**Finding a crystal with a given formation energy among crystals of space group Pmmn**

Calculations with PBE (VASP 6.6.1) were run on one candidate after the other to find which of 14 crystals of space group Pmmn has a formation energy of −0.262 eV/atom, with a tolerance of 0.040 eV/atom.

The volume per atom of each candidate, known from earlier calculations, is listed in the following table.

```
candidate   volume per atom (Å³)
Sc3Ga5Co6                  14.33
NbV2Ni4Pd5                 13.63
NdIn6Co3                   20.33
Lu2NiPdGe2                 17.89
Au3Bi                      21.44
Ag3Sn                      19.42
Ag2BrF                     19.97
AlCu                       13.71
CoNiSi4                    12.99
LaIn6Fe2Ni                 21.03
GePbTeS                    27.25
Li2BrF                     14.87
Cs3Ga4Ni                   38.81
CsNi3Sn3                   21.08
```

Among crystals of space group Pmmn, a larger volume per atom has mostly gone with a higher formation energy in earlier results, and the choice of candidates follows this trend.

For Ag2BrF, the first candidate, the result is −0.675 eV/atom.

Since the value is below the target, the next choice is GePbTeS, whose volume per atom is larger at 27.25 Å³. The result is −0.271 eV/atom.

Because this result lies within the tolerance, this crystal is the one sought, identified after two runs.